We are given 11 crystals that contain lead and wish to find one whose net spin moment per atom lies within 0.070 μB of 2.390 μB. The net spin moment per atom is computed for a single candidate at a time, with PBE in VASP. The following table lists the mean nearest-neighbour distance of the candidates, as found in earlier calculations.

| candidate | mean nearest-neighbour distance (Å) |
|---|---|
| GdZnPb (P6_3/mmc) | 2.9947 |
| TiVPb2O6 (P4/mmm) | 2.1248 |
| RuPbSe4 (Cmmm) | 2.5482 |
| PtMoPb2H12 (C2/m) | 1.7875 |
| CaTiBePb2 (P4/nmm) | 2.7888 |
| TaRuGePbO6 (F-43m) | 2.1600 |
| BaMn2PbO6 (P-6m2) | 2.1006 |
| Ru4SiPb (P-6m2) | 2.5441 |
| VGe2Pb (R3m) | 2.6802 |
| EuPbS2 (R-3m) | 2.9569 |
| Ti2NbPbO6 (R32) | 2.0063 |

Among crystals that contain lead, a larger mean nearest-neighbour distance has mostly gone with a larger net spin moment per atom in earlier results, and this guides which candidate to try.

Starting with Ru4SiPb, the calculation gives 0.239 μB.

To bring the value up, we move to EuPbS2, whose mean nearest-neighbour distance of 2.9569 Å is larger. Its result is 1.750 μB.

The target has not been reached, and so the next choice is GdZnPb, with a larger mean nearest-neighbour distance (2.9947 Å). This gives 2.396 μB.

This is the crystal that meets the target of 2.390 μB, and we stop after three runs.